Using PBE in VASP, I search for the pressure at which the lattice parameter a of IrMoO6 (P4/mmm) equals 3.77 Å, within 0.01 Å. For this question, I am limited to 0, 5, 10 and 20 GPa.

My first run is at 0 GPa. The result is 3.80 Å. My result is too high at this point. Since pressure usually shortens the lattice parameters, the next setting should be 10 GPa. It gives 3.74 Å.

A linear estimate based on the last two runs gives about 5.0 GPa. Since 5 GPa is the nearest setting available, I run it and find 3.77 Å. This result lies within the tolerance of the target value, so no further run is needed.